Calculations with PET-OMat-S in UPET are used to identify which of 17 crystals of three elements reaches an elastic constant C11 of 65.04 GPa, within 10.00 GPa. The candidates are treated one at a time. The following table gives the volume per atom for every candidate, taken from earlier calculations.

```
candidate     structure  volume per atom (Å³)
Zr2AsN           P4/mmm                16.613
MgAuSb     half-Heusler                23.174
HfTaC2           P4/mmm                11.798
InFe2Rh3          P-3m1                14.753
Sm2TeS2           P-3m1                28.222
InAuSb2             R3m                32.947
InCuAg2          I4/mmm                17.430
Zr2FePd3           R-3m                16.878
Hf3InN4           Pm-3m                12.080
Al6SbP5            P3m1                22.190
MgVP2          P6_3/mmc                16.108
CrFe2Ni            P4mm                11.203
Mn2HgTe3          I-4m2                33.532
AlCo5Ag6           P3m1                14.868
BeCd3O4           I-42m                13.712
Cd6SnSe7         I4/mmm                24.276
Al3NiCu2          P-3m1                12.730
```

Previous results for crystals of three elements reveal that the volume per atom and the elastic constant C11 tend to move in opposite directions, those with a larger volume per atom mostly having a lower elastic constant C11. This helps to narrow the search.

The first calculation, for InCuAg2, yields 94.18 GPa. Since the value is too high, the next candidate should have a larger volume per atom. Al6SbP5, with 22.190 Å³, gives 127.54 GPa. Despite its volume per atom, Al6SbP5 leaves the value further from the target than before. The guide is imperfect, and the search goes on from here. With the value above the target, Cd6SnSe7 is chosen for its larger volume per atom of 24.276 Å³. Its result is 90.00 GPa. The result exceeds the target, and the search turns to a larger volume per atom. The choice is Sm2TeS2, at 28.222 Å³, which yields 85.62 GPa. With the value above the target, InAuSb2 is chosen for its larger volume per atom of 32.947 Å³. Its result is 60.45 GPa. The result identifies this crystal as the one sought, which concludes the search.